The question here is which of 15 crystals that contain lanthanum has a transverse speed of sound of 3.4 km/s, within 0.1 km/s. We calculate the transverse speed of sound for one candidate at a time with r2SCAN in VASP 6.6.1. From previous calculations, we already know the mean nearest-neighbour distance of every candidate. They are listed below.

```
candidate,mean nearest-neighbour distance (Å)
LaSc2AlN4 (P2/m),2.1962
LaAs (rock salt),3.0987
LaNbSi2O8 (I-4m2),1.7404
LaCdHg2 (Heusler),3.2005
LaAlPbO4 (I4mm),2.1006
LaH2 (fluorite),2.4513
LaCd (CsCl type),3.3988
LaGa3 (Cu3Au type),3.1454
LaNbSiGeO8 (I-4m2),1.7888
La3Mg (Cu3Au type),3.6322
LaScAl4 (F-43m),2.9409
LaNbGe2O8 (I-4m2),1.8421
La2O3 (R-3c),2.3984
KLaSn2O6 (P4/mmm),2.1858
LaIn3 (Cu3Au type),3.3674
```

Earlier results for crystals that contain lanthanum show that those with a larger mean nearest-neighbour distance mostly have a lower transverse speed of sound. We use that to pick the next candidate.

The first candidate is LaGa3, and its transverse speed of sound comes out as 2.4 km/s.

Too low, so the next candidate should have a smaller mean nearest-neighbour distance. We take LaH2 (2.4513 Å) and get 2.7 km/s.

The result is below the target, so we move to a smaller mean nearest-neighbour distance and try LaNbGe2O8, at 1.8421 Å. It gives 3.4 km/s.

This is close enough to the target of 3.4 km/s, so the search ends with this crystal after three runs.